At what pressure does the lattice parameter a of Mg3Ag2P2S (P4/mmm) reach 3.684 Å, within 0.010 Å? We answer this with PET-OMAD-S calculations in UPET 0.3.1. Calculations can only be run at the following settings: 0, 4, 8, 12 and 16 GPa.

The first run, at 8 GPa, gives 3.762 Å.

The value so far is too high. Since pressure usually shortens the lattice parameters, the next run uses 12 GPa, which gives 3.719 Å.

Drawing a straight line through the last two results suggests about 15.3 GPa. The nearest setting we can use is 16 GPa, giving 3.683 Å.

That is within the tolerance of the target, so the search stops here.